**Which share of Ba replaced by Pb gives BaSe (rock salt) the band gap I wanted**

I searched for the share of Ba replaced by Pb at which the band gap of BaSe (rock salt) comes to 1.495 eV, with a tolerance of 0.080 eV, running PBEsol in VASP. For this I'm restricted to runs at 0, 25, 50, 75 and 100 %.

At 50 % the first calculation gives 0.979 eV.

That falls short of the target. With only one run the direction is unknown, so I checked 100 %, which gives 0.176 eV.

From a linear estimate on the last two runs, the target should be at about 18 %. I went with 25 %, the nearest option, and it gives 1.544 eV.

Since this is within the tolerance, I ended the search here.